We sought the biaxial strain in the (100) plane at which the mean nearest-neighbour distance of NaLaTi2O6 (I-42m) reached 2.0713 Å to within 0.0020 Å, using SevenNet-l3i5+D3(BJ) calculations in SevenNet 0.13.0. The available runs covered -2.4, -1.2, 0, +1.2 and +2.4 % and no other settings.

The search began at 0 %, with a result of 2.0633 Å.

So far the value had been too low. As stretching a crystal usually moves its atoms apart, the search continued at +2.4 %, where the result was 2.0786 Å.

A linear estimate from the last two runs put the target near +1.3 %, so we ran at +1.2 %, the closest setting available. It gave 2.0709 Å.

This met the target of 2.0713 Å within the tolerance after three runs in total.